The question is which of 14 crystals that contain magnesium has an effective electron mass of 0.112 mₑ, within 0.010 mₑ. I calculated the effective electron mass for one candidate at a time, with PBE+D3 in CP2K.

From earlier calculations we have the minimum direct gap for each candidate:

| candidate | minimum direct gap (eV) |
|---|---|
| MgZn3HgTe5 (R3m) | 0.5 |
| MgGeN2 (Pna2_1) | 2.6 |
| MgZn3S4 (Cm) | 2.3 |
| SrMg2N2 (P-3m1) | 1.6 |
| CaMgCl4 (C2/m) | 4.6 |
| MgGeO3 (Pnma) | 2.5 |
| MgZn3Se4 (Cm) | 1.4 |
| MgZnSe2 (Cm) | 1.7 |
| Ba3CaMg2B3O9F3 (R3) | 4.1 |
| MgCl2 (rutile) | 4.2 |
| MgSiO3 (Imm2) | 4.2 |
| CaMg2N2 (P-3m1) | 1.9 |
| MgZnSn2O6 (R3) | 1.8 |
| MgCdAs2O7 (C2) | 2.2 |

I went by a trend seen in earlier results for crystals that contain magnesium. Those with a larger minimum direct gap mostly have a larger effective electron mass.

The first candidate is CaMg2N2. Its effective electron mass comes out as 0.204 mₑ.

The value is too high. Next came MgZn3Se4, with a smaller minimum direct gap of 1.4 eV. That gives 0.115 mₑ.

That matches the target of 0.112 mₑ. The search ends with this crystal, after two runs.